## Finding the biaxial strain in the (001) plane at which NbMo (Cmm2) reaches a target volume per atom

Target: a volume per atom of 16.220 Å³ ± 0.010 Å³ for NbMo (Cmm2). Runs with PBEsol in VASP 6.6.1 vary the biaxial strain in the (001) plane until the target is met. Runs are possible only at -1.5, -1, -0.5 and 0 %.

The first try uses 0 % and yields 16.298 Å³.

With the value too high, the search turns to -1 %, because stretching a crystal usually gives it more volume. The run gives 16.133 Å³.

A straight line through the last two runs reaches the target near -0.47 %. The nearest available setting is -0.5 %, which gives 16.217 Å³.

With this result inside the tolerance, the search ends. It takes three runs in all.

Here are the runs, listed in the order in which they were carried out.

| strain (%) | volume per atom (Å³) |
|---|---|
| 0 | 16.298 |
| -1 | 16.133 |
| -0.5 | 16.217 |